### A search among crystals of three elements for a prescribed band gap

The question addressed here is which of 14 crystals of three elements has a band gap of 0.963 eV, within 0.100 eV. The band gap is calculated with LAK in VASP, one candidate at a time. Prior to these calculations, all structures were relaxed with PBE. The table below lists the candidates together with their mean atomic masses, which are already known.

```
candidate,structure,mean atomic mass (u)
In4Sb3As,P-43m,112.44
Na4PtO4,I4/m,39.00
Mg3ZnO4,R3m,25.29
GeSnPb2,P3m1,151.44
Ti3VB4,Pm,29.72
Si5GeC6,P31m,23.76
Ag6SeC,P-6m2,92.28
NbWO4,P2_1/c,56.79
CdPb3Se4,R-3m,131.24
NbAlO4,I4_1/a,30.65
NbWO4,P-42_1m,56.79
Al5BN6,R32,19.15
CdGeP2,I-42d,61.75
CsAg3O2,P-3m1,81.42
```

Within crystals of three elements, earlier results show a smaller band gap mostly accompanying a higher mean atomic mass, which guides the selection. Starting with Si5GeC6, the calculation gives a band gap of 3.229 eV. As the value exceeds the target, the next candidate is chosen with a higher mean atomic mass. This is CsAg3O2 (81.42 u), which yields 1.582 eV. A straight line through the last two results puts the target at a mean atomic mass of about 103.09 u. Of the remaining candidates, In4Sb3As comes nearest (112.44 u), and it gives 0.000 eV. A straight line through the last two results puts the target at a mean atomic mass of about 93.56 u. Of those left, Ag6SeC comes nearest (92.28 u), and it gives 0.000 eV. After four runs, no crystal satisfying the criterion has been found. The results obtained and the rule that directed the search indicate a mean atomic mass in the range from 81.42 u to 92.28 u for the wanted crystal. No candidate that has not yet been tried lies in this range. The nearest value recorded is 1.582 eV, for CsAg3O2.